We look for an ionisation energy of 9.629 eV, within 0.090 eV, among 8 films with (001) faces. Each candidate gets its own HSEsol calculation in VASP 6.6.1. All structures come from an earlier relaxation with PBEsol.

For each candidate, the band gap is known from earlier calculations. The table shows these values.

| candidate | crystal structure | film | band gap (eV) |
|---|---|---|---|
| SnPb2S3(001) | Immm | 12.4 Å | 1.0 |
| Sr2TiO4(001) | I4/mmm | 6.3 Å | 3.4 |
| SrS(001) | – | 15 Å, Sr at the surface | 3.3 |
| In3Tl2I5(001) | – | 12 Å, Tl at the surface | 2.0 |
| SnF2(001) | P2_12_12_1 | 8.2 Å | 4.6 |
| TiGe2O6(001) | C2 | 17.3 Å | 5.4 |
| BaH2(001) | Pnma | 11.6 Å | 3.4 |
| AlGaCu2O4(001) | Pnnm | 7.3 Å | 2.4 |

The choice is guided by earlier results. For films with (001) faces, a larger band gap mostly means a higher ionisation energy.

The first candidate is SrS(001). Its ionisation energy comes out at 5.254 eV. This is too low. The next candidate should have a larger band gap. TiGe2O6(001), at 5.4 eV, gives 9.636 eV. Its result lies within the tolerance of the target value, 9.629 eV. This crystal is the one sought.